The pressure at which AlH3 (R-3c) reaches a target elastic constant C44

Using PBEsol in VASP, we determine the pressure at which AlH3 (R-3c) attains an elastic constant C44 of 71.46 GPa, to within 0.70 GPa. We compute this quantity only at 0, 1.5, 3, 4.5 and 6 GPa.

The first run, at 1.5 GPa, gives 62.14 GPa. This lies below the target, and one point cannot show how the value changes, so a second run follows at 0 GPa. It gives 57.82 GPa.

The straight line through the two most recent points crosses the target at roughly 4.7 GPa. Running at 4.5 GPa, as close as the settings allow, gives 68.93 GPa. A straight line through the last two runs reaches the target at about 5.5 GPa. The nearest available setting, 6 GPa, gives 71.85 GPa. The result meets the tolerance, and no further runs are needed.